Goal: find the pressure at which the mean nearest-neighbour distance of Cs2AuPtO6 (Fm-3m) reaches 2.197 Å, within 0.004 Å. Calculated with PBE in CP2K. The available settings are 0, 5, 10, 15 and 20 GPa. Nothing in between can be run.

First calculation at 0 GPa gives 2.222 Å.

Value too high at this point. Pressure usually brings the atoms closer together, so we try 5 GPa next. The run gives 2.199 Å.

This is within the tolerance of the target. The search ends.